Goal: among 8 iodine-doped crystals that contain tellurium, one with a maximum gap near the Fermi level of 0.766 eV, within 0.050 eV. I run PBEsol in the unnamed code on the candidates one after the other.

The distance to the site's neighbours for every candidate is known from previous runs. Here they are:

```
candidate    crystal structure                            defect  mean distance to neighbours (Å)
Zn3Te2Se                 I-4m2         I-doped, cell of 30 atoms                             2.81
Sn3TeSe8                     –  I-doped, sheet, cell of 36 atoms                             3.11
BiSb3Te6                     –  I-doped, sheet, cell of 30 atoms                             3.27
Zn5CdTe6                    Cm         I-doped, cell of 24 atoms                             2.85
Ga2TeS2                 I4_1md         I-doped, cell of 30 atoms                             2.66
Cd5TeSeS3                  R3m         I-doped, cell of 40 atoms                             2.97
SrGa2Te2Se2               Cccm         I-doped, cell of 28 atoms                             2.84
In6TeSe3S2                   –  I-doped, sheet, cell of 36 atoms                             2.99
```

Among iodine-doped crystals that contain tellurium, a larger distance to the site's neighbours has mostly gone with a smaller maximum gap near the Fermi level in earlier results, so I let that guide the choice.

Starting with I-doped BiSb3Te6, I get a maximum gap near the Fermi level of 0.290 eV.

Too low. I moved to I-doped In6TeSe3S2, whose distance to the site's neighbours is smaller (2.99 Å), and got 1.494 eV.

By a straight line through the last two points, the target lies at a distance to the site's neighbours of about 3.16 Å. Of the candidates left, I-doped Sn3TeSe8 is closest with 3.11 Å. It gives 0.340 eV.

The search turns up nothing further. What I have so far, together with the rule behind the search, places the wanted distance to the site's neighbours between 2.99 Å and 3.11 Å. I have no untried candidate in that range. My closest result remains 0.340 eV, for I-doped Sn3TeSe8.